At which pressure does BiPO4 (Cmcm) attain a density of 6.59 g/cm³, within a tolerance of 0.03 g/cm³? Calculations with PBEsol in VASP are used to answer this. The set of admissible settings is restricted to 0, 3, 6 and 12 GPa.

The first run, at 0 GPa, gives 6.32 g/cm³. At this stage the result is too low. It is known that pressure raises the density. The search therefore moves to 6 GPa, where the calculated value is 6.70 g/cm³.

On a linear estimate from the last two runs, the target lies near 4.3 GPa. The closest setting available is 3 GPa, and the result there is 6.53 g/cm³. Since 3 GPa and 6 GPa are neighbours and their results fall on either side of 6.59 g/cm³ without meeting the tolerance, no further setting remains to be tried. Of the two, 3 GPa comes closest, with 6.53 g/cm³. Interpolating linearly gives an estimate of about 4.1 GPa.

For reference, all runs described above are summarised below in chronological order.

```
pressure (GPa)	density (g/cm³)
0	6.32
6	6.70
3	6.53
```